# Tuning the lattice parameter c of Ta6NbC7 (R-3m) by pressure

Calculations with MACE-MPA-0, carried out in MACE, are used to find the pressure at which Ta6NbC7 (R-3m) has a lattice parameter c of 54.1684 Å, to within 0.0200 Å. At settings other than 0, 3, 6 and 9 GPa, no runs could be done.

A first run is made at 0 GPa. It gives 54.2982 Å. It is known that pressure usually shortens the lattice parameters. With the current value too high, the search therefore moves to 6 GPa, where the result is 54.0216 Å. A straight line fitted through the two latest points meets the target near 2.8 GPa. The closest setting available, 3 GPa, yields 54.1582 Å. Since this value satisfies the tolerance, the search terminates after three runs.